For SrLuCuS3 (Cmcm), the biaxial strain in the (001) plane is adjusted until the band gap comes to 1.67 eV, within 0.01 eV. The band gap is calculated with r2SCAN in GPAW. Runs are available only at -1.5, 0, +1.5 and +3 %.

The first setting is 0 %. It gives 1.58 eV. The result is too low. To learn the direction, a second run is made at +3 %. It gives 1.67 eV. The search finished after two runs. The last result is within the tolerance.